**Screening crystals of space group P3 for a target longitudinal speed of sound**

Calculations with SevenNet-l3i5 in SevenNet 0.13.0 are run on one candidate at a time to find which of 10 crystals of space group P3 has a longitudinal speed of sound of 3.726 km/s, within 0.080 km/s. Earlier calculations supply the volume per atom for the candidates, tabulated here.

<table>
<tr><th>candidate</th><th>volume per atom (Å³)</th></tr>
<tr><td>Ta3W3C2N</td><td>13.092</td></tr>
<tr><td>Ta3Mo3C2N</td><td>13.183</td></tr>
<tr><td>Ta3V3C2N</td><td>12.382</td></tr>
<tr><td>Zn6Te4SeS</td><td>26.964</td></tr>
<tr><td>SrAlGaGe2O8</td><td>15.423</td></tr>
<tr><td>K3S2O</td><td>27.044</td></tr>
<tr><td>Ta2NbC3</td><td>12.100</td></tr>
<tr><td>Hf3Ta3C2N</td><td>15.029</td></tr>
<tr><td>AlGaI6O18</td><td>15.130</td></tr>
<tr><td>Mg4Ta2O9</td><td>11.421</td></tr>
</table>

For crystals of space group P3, earlier data link a larger volume per atom to a lower longitudinal speed of sound in most cases, and this steers the selection. Starting with Ta3V3C2N, the calculated longitudinal speed of sound is 5.793 km/s. The last result is too high, so a crystal with a larger volume per atom comes next: Zn6Te4SeS, at 26.964 Å³. It gives 3.760 km/s. That matches the target of 3.726 km/s within the tolerance, so this is the crystal looked for, found after two runs.